We wanted to find the share of Te replaced by S at which CuPtTe2 (P4/mmm) had a density of 10.13 g/cm³, give or take 0.07 g/cm³. For that we ran PBEsol in GPAW. Only the settings 0, 25, 50, 75 and 100 % are admissible for the calculations.

The first run, at 0 %, gave 10.49 g/cm³. That first run, at the outermost setting, gave a value that was too high. Nothing lay past it, so we went the other way to 50 %, and the result was 9.78 g/cm³. Joining the last two results with a straight line pointed to about 25 % for the target. The run at 25 %, the nearest available setting, gave 10.17 g/cm³. This result was close enough to the target of 10.13 g/cm³, and the search ended after three runs.

For reference, this is every run we made, listed in the order we made them.

| share replaced (%) | density (g/cm³) |
|---|---|
| 0 | 10.49 |
| 50 | 9.78 |
| 25 | 10.17 |